### Searching among films that contain gallium for a chosen band gap

The target is a band gap of 1.718 eV, with a tolerance of 0.060 eV, and the candidates are 10 films that contain gallium. Their band gap is calculated one by one with PBEsol in VASP 6.6.1.

The following table collects the mean nearest-neighbour distance of every candidate, taken from earlier calculations.

| candidate | crystal structure | film | mean nearest-neighbour distance (Å) |
|---|---|---|---|
| Ga2InAs2P(100) | I-4m2 | 4.0 Å | 2.387 |
| Al3GaSb3P(010) | Cm | 4.2 Å | 2.466 |
| ScGaN2(10-10) | R-3m | 5.4 Å | 1.926 |
| Sc3Ga2N5(110) | I4/mmm | 6.6 Å | 2.120 |
| GaInO3(100) | C2/m | 19.1 Å | 1.907 |
| ZnGa2(0001) | – | 7 Å, Ga at the surface | 2.612 |
| Ga2In3As2P3(010) | Imm2 | 4.1 Å | 2.419 |
| Li2GaIr(110) | F-43m | 4.2 Å | 2.501 |
| Al3GaSb4(11-20) | R3m | 8.7 Å | 2.654 |
| Ga5Sb4As(100) | I-4 | 14.3 Å | 2.592 |

For films that contain gallium, it is known from earlier results that the mean nearest-neighbour distance and the band gap mostly move in opposite directions: those with a larger mean nearest-neighbour distance tend to have a smaller band gap. This served as a guide in choosing.

As a starting point, Li2GaIr(110) is calculated, giving a band gap of 0.000 eV. This is too low, so a crystal with a smaller mean nearest-neighbour distance is tried next: GaInO3(100), whose mean nearest-neighbour distance is 1.907 Å. It gives 1.731 eV. This value meets the target within the tolerance, so this crystal is the one being looked for.